This section determines the biaxial strain in the (100) plane required for BPO4 (I-4) to reach a minimum direct gap of 7.389 eV within 0.030 eV. All runs were performed in VASP at the PBE level. All structures were relaxed beforehand with PBEsol, and these geometries were kept for the present calculations. The runs are restricted to the settings -1.5, 0, +1.5 and +3 %.

An initial calculation at 0 % resulted in 7.595 eV.

The value exceeds the target, and with a single point the direction of change is unknown. A second calculation at +1.5 % gave 7.376 eV.

With this result inside the tolerance, the search was concluded after two runs.

An exact value of 7.389 eV would be expected at approximately +1.41 %, by interpolation between the runs.